## Selecting one of the crystals that contain lanthanum by its transverse speed of sound

Which of 8 crystals that contain lanthanum has a transverse speed of sound of 1.95 km/s, within 0.05 km/s? The transverse speed of sound is calculated one candidate at a time with PBE in GPAW 26.7.0.

For each candidate, the mean atomic mass is known in advance. The values are:

```
candidate,structure,mean atomic mass (u)
Ba2LaNbO6,Fm-3m,60
Li2LaGa,Heusler,56
LaAu3,P4/mmm,182
Cs2NaLaCl6,Fm-3m,64
Li3LaSeC,P3m1,42
LaSe,rock salt,109
LaOF,half-Heusler,58
Li2LaSn,Heusler,68
```

Earlier results for crystals that contain lanthanum show that those with a higher mean atomic mass mostly have a lower transverse speed of sound. This guides the choice. A first calculation on LaOF gives 2.82 km/s. This is too high. A crystal with a higher mean atomic mass is next: LaSe, with 109 u. It gives 2.25 km/s. The result exceeds the target. We move to LaAu3, with a higher mean atomic mass of 182 u, and get 0.98 km/s. The search stopped after three runs. According to the results and the search rule, the wanted mean atomic mass lies between 109 u and 182 u. No untried candidate has a mean atomic mass in this range. The closest result was 2.25 km/s, for LaSe.